# Tuning the maximum atomic spin moment of VO2 (P4_2/mnm) by share of V replaced by Ti

At what share of V replaced by Ti would the maximum atomic spin moment of VO2 (P4_2/mnm) reach 0.95 μB, within 0.01 μB? Calculations with PBEsol in VASP 6.6.1 were used to find out. Only a fixed set of settings was available for the simulations: 0, 25, 50 and 75 %.

The search began at 75 %, which gave 0.83 μB.

Since the first run, at one end of the settings, had landed too low, the remaining candidates all lay on one side of it. The calculation at 25 % followed and returned 0.99 μB.

The target was bracketed by 25 % and 75 %. A run at 50 %, in between, gave 0.94 μB.

This result fell within the tolerance, so no further runs were needed. In all, the search took three runs.